This entry records a search for the share of Er replaced by Y at which ErNiSb (half-Heusler) attains a lattice parameter a of 6.3088 Å to within 0.0020 Å, using PET-OMat-S in UPET. Calculations for this entry are available only at 0, 50, 75 and 100 %.

At 100 %, the starting point, the calculation yields 6.3542 Å. Too high at the extreme setting, so the next run moves inward. At 75 % the result is 6.3431 Å. Since the target has not yet been reached, the search continues in the same direction to 50 %, where the result is 6.3318 Å. Still short of the target after a step in the right direction, the next run goes on to 0 % and gives 6.3083 Å. This meets the target of 6.3088 Å within the tolerance, and the search is complete. Between the runs, the value should pass through exactly 6.3088 Å at about 1.1 %.